### The mean nearest-neighbour distance of crystals that contain rhenium: finding a match to a target

Among 12 crystals that contain rhenium, one with a mean nearest-neighbour distance of 2.10 Å, within 0.03 Å, is sought. Candidates are calculated one at a time with PBEsol in VASP.

The table lists the known mean atomic mass of every candidate.

\begin{tabular}{lrr}
\hline
candidate & structure & mean atomic mass (u) \\
\hline
Re2W3 & R-3m & 184.8 \\
CrRe2 & P-3m1 & 141.5 \\
IrRe3 & I4/mmm & 187.7 \\
LaReBiSb & I4/mmm & 164.0 \\
ReTe2 & Pa-3 & 147.1 \\
NbRe3 & P4/mmm & 162.9 \\
Y3ReO8 & Cmcm & 48.4 \\
Y2AlRe2Sb & Amm2 & 116.5 \\
RePbO3 & P6\_3mc & 88.3 \\
MnAl2RePb2 & P-4m2 & 118.3 \\
TiTaRe2 & P4mm & 150.3 \\
Ca2ReWO6 & Fm-3m & 54.6 \\
\hline
\end{tabular}

Earlier results for crystals that contain rhenium show that those with a higher mean atomic mass mostly have a larger mean nearest-neighbour distance. This guides the choice.

The first candidate is ReTe2, with a mean nearest-neighbour distance of 2.67 Å.

This is above the target. A candidate with a lower mean atomic mass should help, and Ca2ReWO6 has one, at 54.6 u. Its result is 2.11 Å.

That meets the target of 2.10 Å, and the search stops after two runs.